We determine the pressure at which the minimum direct gap of KHf2BiO6 (Pmm2) reaches 3.426 eV, within 0.020 eV, using PBEsol calculations in GPAW 26.7.0. Calculations are available only at 0, 2.5, 5, 7.5 and 10 GPa.

A first run at 5 GPa returns 3.612 eV. This is above the target, and a single run does not show which way to move, so a second run is made at 0 GPa. It gives 3.426 eV. With this, the search for 3.426 eV is complete after two runs.